Finding a target maximum gap near the Fermi level among nitrogen-doped crystals that contain oxygen

Among 11 nitrogen-doped crystals that contain oxygen, we look for a maximum gap near the Fermi level of 0.592 eV, to within 0.100 eV, running r2SCAN in VASP 6.6.1 for one candidate after another. Each candidate's change in volume per atom, known from earlier calculations, is shown in the table.

```
candidate,crystal structure,defect,change in volume (%)
Rb3NbO8,I-42m,"N-doped, cell of 24 atoms",1.03
MgZn2O3,P3m1,"N-doped, cell of 24 atoms",0.88
Ag2O,Pn-3m,"N-doped, cell of 24 atoms",-0.94
Sr2PdO3,Immm,"N-doped, cell of 30 atoms",0.59
SiGe3O8,Cmmm,"N-doped, cell of 24 atoms",0.98
TiSi2GeO8,Immm,"N-doped, cell of 36 atoms",0.70
RbCOF3,P2_1/c,"N-doped, cell of 24 atoms",1.34
SiO2,P4_2/mnm,"N-doped, cell of 24 atoms",0.91
Sr2ZrTiO6,I4/m,"N-doped, cell of 30 atoms",0.71
Zr3TiO8,I-42m,"N-doped, cell of 24 atoms",1.44
AlInO3,R-3,"N-doped, cell of 40 atoms",0.61
```

For nitrogen-doped crystals that contain oxygen, a larger change in volume per atom has mostly gone with a larger maximum gap near the Fermi level in earlier results. The choice is guided by that.

First up: N-doped Zr3TiO8, with a maximum gap near the Fermi level of 1.933 eV.

Since the result exceeds the target, N-doped AlInO3 follows, with a smaller change in volume per atom of 0.61 %, and yields 1.524 eV.

Above target, so the search moves to a smaller change in volume per atom: N-doped Sr2PdO3 at 0.59 % gives 0.410 eV.

After three runs, the search ends with no crystal found. The rule behind the search, together with the results obtained, places the wanted change in volume per atom between 0.59 % and 0.61 %. None of the remaining untried candidates lies there. Closest: N-doped Sr2PdO3, with 0.410 eV.